I looked for a crystal with an ionisation energy of 4.81 eV, within 0.04 eV, among 12 films with (11-20) faces, working through them one at a time with PBE in GPAW.

For each candidate, the band gap is known from earlier calculations. Here they are:

\begin{tabular}{lrrr}
\hline
candidate & crystal structure & film & band gap (eV) \\
\hline
Hg2PBr(11-20) & R3m & 4.3 Å & 1.97 \\
InAlN2(11-20) & P3m1 & 10.0 Å & 0.97 \\
SnGeSiC(11-20) & P3m1 & 3.7 Å & 0.75 \\
LiGaAsI(11-20) & R3m & 8.3 Å & 1.37 \\
AlIn2P3(11-20) & P3m1 & 8.2 Å & 1.48 \\
Li4SeS(11-20) & R-3m & 8.3 Å & 3.29 \\
MgSiN2(11-20) & P3m1 & 4.7 Å & 1.52 \\
Si3C(11-20) & P3m1 & 6.8 Å & 0.19 \\
ZnCdSeS(11-20) & P3m1 & 4.1 Å & 2.48 \\
LiCuHBr(11-20) & R3m & 3.8 Å & 2.93 \\
LiGaTe2(11-20) & R3m & 6.6 Å & 1.12 \\
MgPbTeSe(11-20) & R3m & 4.3 Å & 1.90 \\
\hline
\end{tabular}

Since earlier results for films with (11-20) faces show that a larger band gap mostly comes with a higher ionisation energy, I let this guide the choice.

I started with Hg2PBr(11-20), whose ionisation energy came out at 5.81 eV. That is too high, so next I took a crystal with a smaller band gap: Si3C(11-20), whose band gap is 0.19 eV. It gave 4.70 eV. The value fell short, so I went on to SnGeSiC(11-20), whose band gap of 0.75 eV is larger. It came out at 4.73 eV. Since the result was below the target, I moved to InAlN2(11-20), with a larger band gap of 0.97 eV, and got 5.28 eV. The short answer is that we did not find it. Everything we have computed points to a band gap between 0.75 eV and 0.97 eV, and the rule guiding the search says the same, yet no remaining candidate sits in that interval. Across all four runs, the result that came closest was that of SnGeSiC(11-20), with 4.73 eV.